I used HSEsol in the unnamed plane-wave code to find which of 9 crystals of space group R3m reaches a minimum direct gap of 2.28 eV. The tolerance was 0.10 eV, and each run covered one candidate. Before these calculations, the structures were relaxed with r2SCAN.

This table lists the known mean atomic mass of every candidate.

```
candidate   mean atomic mass (u)
In4CdSb4S                    109
Al3InSb2P2                    63
HgZnTe2                      130
ZnS                           49
Ge2SiN4                       33
Ga4SbAsP2                     67
HfGe2N4                       54
Y3Sc4N7                       39
HgSnCO                        87
```

Earlier results for crystals of space group R3m show that those with a higher mean atomic mass mostly have a smaller minimum direct gap. I used that to choose among the candidates.

1. The search began with In4CdSb4S. That gives 0.16 eV.
2. That is too low. So the next candidate has a lower mean atomic mass: ZnS, at 49 u. It gives 3.26 eV.
3. The linear estimate from the last two results points to a mean atomic mass near 68 u. The closest remaining candidate is Ga4SbAsP2, with 67 u. Its result is 0.42 eV.
4. Joining the last two results with a straight line, the target falls at a mean atomic mass of about 55 u. Of the remaining crystals, HfGe2N4 is closest, at 54 u. It gives 2.17 eV.

I stopped the search after four runs without a match. We were aiming for 2.28 eV. The results and the search rule put the wanted mean atomic mass between 49 u and 54 u. No candidate left untried has a mean atomic mass in that window. The closest was HfGe2N4, with 2.17 eV.